This search finds the pressure that brings the volume per atom of CsPt2Se3 (R-3m) to 25.306 Å³, with a tolerance of 0.200 Å³. All runs were done with PBE in VASP. Only the settings 0, 2, 4 and 6 GPa can be used here, so any value in between has to be judged from these runs.

At 0 GPa, the result is 30.040 Å³. The current value is too high, and pressure lowers the volume per atom. This points to 2 GPa as the next setting. The run gives 27.809 Å³.

Fitting a straight line to the last two runs gives about 4.2 GPa. The nearest available setting, 4 GPa, yields 26.361 Å³. From a linear estimate through the last two points, the target should be reached at roughly 5.5 GPa. Running at the nearest setting, 6 GPa, gives 25.267 Å³. This falls inside the tolerance, so no further runs are needed. In total the search took four runs.

For reference, every run is collected in the following table in the order it was carried out.

<table>
<tr><th>pressure (GPa)</th><th>volume per atom (Å³)</th></tr>
<tr><td>0</td><td>30.040</td></tr>
<tr><td>2</td><td>27.809</td></tr>
<tr><td>4</td><td>26.361</td></tr>
<tr><td>6</td><td>25.267</td></tr>
</table>